We look for the biaxial strain in the (010) plane that gives Si3Ge4Sn (Amm2) an in-plane stress of 2.26 GPa, within 0.30 GPa. Each run is a GFN1-xTB calculation in tblite. Only the settings -2.4, -1.2, +1.2 and +2.4 % can be used for the runs.

The search starts at -2.4 %, with a result of -3.01 GPa.

The current value is too low. Because more stretching needs more tensile stress, the next setting is +1.2 %. This run gives 1.50 GPa.

The result moved toward the target but did not reach it. So we go on to +2.4 % and get 2.91 GPa.

No setting meets the tolerance. The neighbouring settings +1.2 % and +2.4 % give results on either side of 2.26 GPa. The better of the two is +2.4 %, at 2.91 GPa. Linear interpolation puts the target near +1.8 %.